Calculations with PET-MAD-S 1.6 in UPET are used to find at which share of N replaced by P the lattice parameter a of BN (zinc blende) comes to 4.566 Å, within 0.050 Å. The choice of setting is limited to 0, 25, 50, 75 and 100 %.

The first run, at 75 %, gives 4.334 Å. The value is below the target. To find the direction, we run at 50 % and get 4.128 Å. We reverse direction and run at 100 %. The result is 4.540 Å. This is within the tolerance, so the search ends.